Target: a Young's modulus of 271.30 GPa, within 8.00 GPa. Candidates: 9 crystals of space group Cmmm. Method: PET-OMat-S in UPET, one candidate per run.

Known values of volume per atom from earlier calculations:

```
candidate    volume per atom (Å³)
Ni3PdSi8                     14.1
Al6CuPt3Ir2                  14.2
ZrHf2TaN4                    11.5
WMoO6                        15.4
Zr2InNiAu                    19.1
NaCoF4                       13.1
AgMo                         16.4
TiNb2Co9                     11.9
YZr2InN4                     12.9
```

Earlier results for crystals of space group Cmmm show that a larger volume per atom mostly goes with a lower Young's modulus. This guides the choice.

The search begins with Al6CuPt3Ir2, which gives 161.12 GPa. Since the value is too low, we try ZrHf2TaN4. Its volume per atom of 11.5 Å³ is smaller. The result is 308.19 GPa. By a straight line through the last two points, the target lies near a volume per atom of 12.2 Å³. We take TiNb2Co9, with 11.9 Å³, and obtain 271.81 GPa. It meets the target within the tolerance. The search ends after three runs.